### Selecting among crystals of three elements by estimated Vickers hardness

To find which of 13 crystals of three elements reaches an estimated Vickers hardness of 4.28 GPa within 0.06 GPa, the candidates are calculated one after another with tblite at the GFN1-xTB level.

Earlier calculations provide the bulk modulus for every candidate, as summarised below.

```
candidate  structure  bulk modulus (GPa)
Al5As4P          R3m                  68
Al5InP6         P3m1                  70
Al2AsP         I-42d                  69
Ga3As2P        I-4m2                  60
Al4As3P           Pm                  68
Al6As5P           Cm                  68
Al2GaAs3        P3m1                  63
Al4AsP3         Amm2                  70
In5AsP4           Cm                  64
Al5SbP4         Imm2                  71
GaAlP2           R3m                  68
AlGa5As6        P3m1                  47
Al2AsP         P2_13                  67
```

The choice of candidates was guided by earlier results for crystals of three elements, in which a higher bulk modulus is mostly accompanied by a higher estimated Vickers hardness.

1. Calculated first, Al5SbP4 has an estimated Vickers hardness of 5.15 GPa.
2. Because the last value is too high, Al2GaAs3 is chosen next for its lower bulk modulus of 63 GPa, yielding 4.31 GPa.

This value matches the target of 4.28 GPa within the tolerance, so this crystal is the one sought.